Locating the share of Sc replaced by Zr at which Sc4GaIn (P-6m2) reaches a set volume per atom

Question: at which share of Sc replaced by Zr does the volume per atom of Sc4GaIn (P-6m2) reach 21.66 Å³, within 0.03 Å³? We answer it with calculations using PBE in GPAW 26.7.0. The available settings are 0, 25, 50, 75 and 100 %. There are no runs at any other setting.

First run, at 50 %: 21.59 Å³. 100 % next, since the result is too low and a single run shows no direction. It gives 21.24 Å³. The step went the wrong way, so we switch sides to 25 %. It gives 21.66 Å³. That meets the target of 21.66 Å³ within the tolerance, which ends the search.